Task: find the strain along [0001] under uniaxial stress that gives W3Mo4 (R3m) a density of 14.06 g/cm³, within 0.01 g/cm³. The answer comes from EAM calculations done in LAMMPS 22 Jul 2025. The available settings are -0.75, 0, +0.75 and +1.5 %, and no others can be run.

The search starts at 0 %. The result is 14.01 g/cm³.
The current result is too low, and stretching a crystal usually lowers its density. The search therefore continues with −0.75 %, which gives 14.05 g/cm³.
This result is close enough to the target, so no further run is needed.